Finding the strain along [0001] under uniaxial stress that gives Al3Ni2 (P-3m1) a chosen c-axis product of resistivity and mean free path

Using PBEsol in VASP 6.6.1, we search for the strain along [0001] under uniaxial stress at which the c-axis product of resistivity and mean free path of Al3Ni2 (P-3m1) comes to 19.13 ×10⁻¹⁶ Ω m², allowing a deviation of 0.06 ×10⁻¹⁶ Ω m². The calculations cover only the settings 0, +1, +2 and +3 %.

We begin at +1 % and obtain 17.89 ×10⁻¹⁶ Ω m². The value falls short of the target, and one point alone gives no direction. We therefore run at 0 % and find 17.80 ×10⁻¹⁶ Ω m². The last run lies further from the target than the one before, so we cross to +3 %. It returns 19.31 ×10⁻¹⁶ Ω m².

The runs at +1 % and +3 % lie on either side of the target, so +2 %, between them, comes next. It returns 19.15 ×10⁻¹⁶ Ω m². This meets the target 19.13 ×10⁻¹⁶ Ω m² within the tolerance and ends the search after four runs. The runs, interpolated, give 19.13 ×10⁻¹⁶ Ω m² exactly at about +1.98 %.